Using HSE06+D3 in VASP 6.6.1, we look for the pressure at which the lattice parameter a of InSe (P6_3/mmc) comes to 3.996 Å, with a tolerance of 0.003 Å. Only the settings 0, 0.5, 1 and 2 GPa are open to us for calculations.

The first run, at 0 GPa, gives 4.026 Å.
The current value is too high, and pressure usually shortens the lattice parameters. The next setting is therefore 1 GPa. It returns 3.995 Å.
This meets the target of 3.996 Å within the tolerance, and the search finishes after two runs.
Interpolation between the runs places the exact value of 3.996 Å at about 0.968 GPa.